Locating the strain along [100] under uniaxial stress at which CoIrSiGe (P2_1) reaches a set uniaxial stress

The aim is to find the strain along [100] under uniaxial stress at which CoIrSiGe (P2_1) has a uniaxial stress of 0.94 GPa, to within 0.20 GPa. Calculations use PBE in VASP. We can run the calculation at -1.5, -0.75, +0.75 and +1.5 %, but not at any other setting.

A first run at -0.75 % yields -1.06 GPa. So far the result is too low. It is known that more stretching needs more tensile stress. This points to +1.5 % as the next setting, which yields 1.53 GPa.

From the last two runs, a linear estimate gives +0.99 %. At +0.75 %, the closest available setting, the result is 0.84 GPa. With this, the target is met and the search is complete.